One at a time, 12 crystals of space group I4/mmm that contain silver are calculated with PBE in GPAW 26.7.0 until one shows a mean nearest-neighbour distance of 2.9959 Å, within 0.0300 Å.

Already known for each candidate is the mean atomic mass, given in the following table.

```
candidate,mean atomic mass (u)
RbAgO,70
NaAgO,49
KAgO,54
AgAs2,86
In2Ag,113
ZnAg2,94
LiTlAg2,107
SrAg2As2,91
CsAgO,86
Al2AgS4,41
ScAg2,87
ZrAg2,102
```

Since earlier results for crystals of space group I4/mmm that contain silver show a higher mean atomic mass mostly going with a larger mean nearest-neighbour distance, the candidates are chosen accordingly.

Calculated first, AgAs2 gives 2.8260 Å. Next, because the value is too low, comes ZrAg2, whose mean atomic mass of 102 u is higher. Its result is 2.9151 Å. Since the result is too low, the next candidate has a higher mean atomic mass. This is LiTlAg2, at 107 u, and it gives 2.9966 Å. The crystal thus meets the target within the tolerance, and the search ended.